For Bi2S3 (single layer), I searched for the biaxial strain in its plane that brings the effective hole mass to 0.447 mₑ ± 0.050 mₑ. All runs used PBEsol in the unnamed code. In this setup, runs are possible only at -2, 0, +1 and +2 %.

Starting point: 0 %, result 0.603 mₑ. The value is above the target. To find the direction, I tried -2 %, which gave 0.460 mₑ. The result lies within the tolerance of the target, so no further runs are needed.